Searching among crystals of space group Imm2 that contain oxygen for a prescribed band gap

Calculations with RPBE in VASP 6.6.1 are performed on one candidate at a time to find which of 8 crystals of space group Imm2 that contain oxygen has a band gap of 0.53 eV, within 0.09 eV. Prior to these calculations, the structures were relaxed with PBEsol. For all candidates the mean atomic mass is available beforehand, as given below.

```
candidate,mean atomic mass (u)
TiSiGeSnO8,33
MgZn2CdGe2O8,39
SiGeSnPbO8,46
SiGeSnCO8,30
NbVO4,35
ScTa2VO8,49
HfSiGeSnO8,44
ZnSiO3,28
```

For crystals of space group Imm2 that contain oxygen, it is known from earlier results that the band gap is mostly smaller where the mean atomic mass is higher. This relation served as a guide in the search.

A value of 1.94 eV is found for the first candidate, TiSiGeSnO8.

The value is too high, and HfSiGeSnO8, having a higher mean atomic mass of 44 u, is therefore examined. It gives 2.09 eV.

Against the expected trend, HfSiGeSnO8 gives a value further from the target. Evidently the mean atomic mass is not the sole factor, and further candidates are examined. To lower the result, a crystal with a higher mean atomic mass is selected: ScTa2VO8 (49 u). Its calculation yields 0.00 eV.

A linear estimate from the two most recent results suggests a mean atomic mass of roughly 48 u. The closest candidate left is SiGeSnPbO8, at 46 u, which yields 0.59 eV.

The target of 0.53 eV is reached within the tolerance, and the search was completed after four runs with this crystal.